### Finding a target maximum atomic spin moment among crystals of space group Cmmm that contain gold

The task: find, among 8 crystals of space group Cmmm that contain gold, one with a maximum atomic spin moment of 2.92 μB, to within 0.10 μB. Each candidate is calculated separately with PBEsol in VASP. Each candidate's mean nearest-neighbour distance has been calculated before. The values are listed below.

| candidate | mean nearest-neighbour distance (Å) |
|---|---|
| Mn3Zn4Au | 2.61 |
| EuAg3Au2 | 2.84 |
| MnAu5 | 2.82 |
| Mn3AuPd2 | 2.69 |
| EuAg4Au | 2.84 |
| Mn3Zn2Au | 2.65 |
| Fe9AuSn2 | 2.62 |
| MnAu3 | 2.82 |

Among crystals of space group Cmmm that contain gold, earlier results link mean nearest-neighbour distance and maximum atomic spin moment: those with a larger mean nearest-neighbour distance mostly have a larger maximum atomic spin moment. This helps us pick.

We start with EuAg4Au. The result is 6.59 μB. Since the result is too high, we choose a crystal with a smaller mean nearest-neighbour distance. This is Mn3Zn4Au, at 2.61 Å. Its result is 2.99 μB. That matches the target. The search stops here.